Target minimum direct gap of InB2N3 (P3m1): scan over strain along [0001] under uniaxial stress

We searched for the strain along [0001] under uniaxial stress that brought the minimum direct gap of InB2N3 (P3m1) to 0.599 eV, within 0.050 eV, using HSEsol calculations in the unnamed plane-wave code. The crystal structures had been relaxed beforehand with PBEsol. Calculations were possible only at -3.6, -2.4, -1.2 and 0 %, so the search was restricted to these settings.

Starting at -2.4 %, the calculation returned 1.282 eV.

The value was above the target. Since a single run gave no direction, we tried -3.6 % next, which gave 1.549 eV.

Drawing a straight line through the last two results gave about +0.7 % for the target. The run at 0 %, the nearest possible setting, gave 0.631 eV.

The value fell within the tolerance around the target of 0.599 eV, which ended the search.